## Biaxial strain in the (001) plane needed for a target density in Sc3CoC4 (Immm)

Goal: find the biaxial strain in the (001) plane at which Sc3CoC4 (Immm) has a density of 4.39 g/cm³, within 0.01 g/cm³. We use PBE calculations in GPAW. The data set covers -2, -1, 0, +1 and +2 % and no other settings.

Run 1 is at 0 %. The result is 4.52 g/cm³. The current value is too high. The next setting is +1 %, because stretching a crystal usually lowers its density. The result is 4.45 g/cm³.

A straight line through the last two runs reaches the target at about +1.9 %. The nearest available setting is +2 %. It gives 4.39 g/cm³. That is within the tolerance. In total the search took three runs.

The runs are listed here in the order they were made.

```
strain (%)  density (g/cm³)
0                      4.52
1                      4.45
2                      4.39
```